## Finding the pressure that gives ZnCuSn2O6 (R3) a target lattice parameter c

This workflow looks for the pressure that brings the lattice parameter c of ZnCuSn2O6 (R3) to 13.873 Å, with a tolerance of 0.030 Å. The calculations use PBE in the unnamed code. The set of settings for which runs can be carried out is fixed to 0, 4, 8 and 16 GPa.

The search starts at 4 GPa, where the result is 14.032 Å. A result that is too high can be corrected with a known relation, namely that pressure usually shortens the lattice parameters. Following it, the search continues at 16 GPa, which gives 13.545 Å.

The last two results define a straight line that reaches the target at about 7.9 GPa. Since the closest setting available is 8 GPa, the next run uses it and gives 13.859 Å. With this result inside the tolerance, the workflow stops, having used three runs in total.